For InAlN2 (R3m), the biaxial strain in the (0001) plane is varied until the mean nearest-neighbour distance comes to 1.9467 Å within 0.0010 Å. Runs use VASP 6.6.1 with r2SCAN. The available settings are -1.6, -0.8, 0, +0.8 and +1.6 %. Runs at other settings are not possible.

Starting at 0 %, the result is 1.9489 Å. With the value too high, the search moves toward -0.8 % because stretching a crystal usually moves its atoms apart. That run gives 1.9433 Å. The target 1.9467 Å lies between the results for the neighbouring settings -0.8 % and 0 %, but neither is within the tolerance. The closest is 0 %, with 1.9489 Å. A straight line between the two results reaches the target at about -0.31 %.